**Finding the pressure at which Ge3SnSe3S (Pmm2) reaches a target lattice parameter c**

This section asks which pressure gives Ge3SnSe3S (Pmm2) a lattice parameter c of 8.09 Å, within 0.02 Å, and answers it with PBEsol calculations in VASP 6.6.1. Calculations can be done at 0, 2, 4 and 8 GPa and at no other setting.

The first run, at 4 GPa, gives 7.83 Å.

It is known that pressure usually shortens the lattice parameters. With the current value too low, the search continues at 0 GPa, which yields 8.08 Å.

This agrees with 8.09 Å to within the tolerance, and the search is complete.